Finding the right biaxial strain in the (0001) plane for a chosen volume per atom in YSc5N6 (P-3m1)

The goal is a volume per atom of 11.497 Å³ for YSc5N6 (P-3m1), give or take 0.040 Å³. The question is what biaxial strain in the (0001) plane gets there. We use PBEsol calculations in VASP to find out. Runs were possible at a fixed set of settings only. These were -2.4, -1.2, 0, +1.2 and +2.4 %.

The search begins at −2.4 %, with a result of 11.261 Å³.

The search tries −1.2 % next and gets 11.474 Å³. The reason for this choice is simple. The value was too low, and stretching a crystal usually gives it more volume.

The value is within the tolerance. No further runs are needed.